Goal: a surface energy of 3.00 J/m², to within 0.06 J/m². The candidates are 12 films with (11-20) faces. PET-MAD-S 1.6 calculations in UPET 0.3.1 are run for one at a time. Each candidate has a known mean nearest-neighbour distance. These values come from earlier calculations and are listed below.

| candidate | crystal structure | film | mean nearest-neighbour distance (Å) |
|---|---|---|---|
| VN(11-20) | P6_3/mmc | 5.5 Å | 1.922 |
| Zn2SeS(11-20) | R3m | 7.9 Å | 2.311 |
| K4PdPt(11-20) | R-3m | 5.4 Å | 3.131 |
| ZnCu6(11-20) | R-3m | 6.4 Å | 2.448 |
| Al3CuAg(11-20) | P3m1 | 6.3 Å | 2.537 |
| In2CS(11-20) | R3m | 5.7 Å | 2.235 |
| GaSe(11-20) | NiAs type | 3.8 Å | 2.553 |
| ZnCd3Se4(11-20) | P3m1 | 4.2 Å | 2.503 |
| Sb(11-20) | R-3m | 8.8 Å | 2.878 |
| SnPb4Se5(11-20) | R-3m | 8.7 Å | 2.827 |
| In3Sb2As(11-20) | P3m1 | 4.5 Å | 2.696 |
| CuAu6(11-20) | R-3m | 5.8 Å | 2.664 |

For films with (11-20) faces, earlier results help. When the mean nearest-neighbour distance is larger, the surface energy is mostly lower. The choice follows this trend.

Candidate one is Sb(11-20). Its calculated surface energy is 0.42 J/m². Too low. We move to a smaller mean nearest-neighbour distance and pick VN(11-20) (1.922 Å). The result is 3.04 J/m². That is close enough to 3.00 J/m². The search ends after two runs.